**Dependence of the formation energy of Hf2Nb3CN4 (Cm) on share of Nb replaced by Ta**

The target is a formation energy of −1.364 eV/atom for Hf2Nb3CN4 (Cm), to within 0.002 eV/atom. The setting varied is share of Nb replaced by Ta, and each run uses PBE in SIESTA. Calculations are available only at the following settings: 0, 33.3, 66.7 and 100 %.

At 33.3 %, the starting point, the result is −1.357 eV/atom. Too high, and with only one point the trend is unknown. A run at 0 % gives −1.368 eV/atom. The target of −1.364 eV/atom lies between the results for the neighbouring settings 0 % and 33.3 %, but neither result is within the tolerance. The closest is 0 %, with −1.368 eV/atom. A straight line between the two results reaches the target at about 12 %.